The target is an in-plane stress of 0.995 GPa for Na4SeS (P4/mmm), with an accepted deviation of 0.100 GPa. The required biaxial strain in the (001) plane is found from a series of PET-MAD-S 1.6 calculations in UPET. The available settings are limited to -2, -1, +1 and +2 %, and no runs are possible at other values.

The first run is made at −2 % and gives −1.178 GPa.

So far the result is too low. It is known that more stretching needs more tensile stress. The search is therefore moved to +1 %, and 0.545 GPa is obtained.

From a linear estimate based on the last two results, the target is expected near +1.8 %. The closest setting that can be used is +2 %, where 1.064 GPa is obtained.

The target is thereby met within the tolerance, so no further runs are made.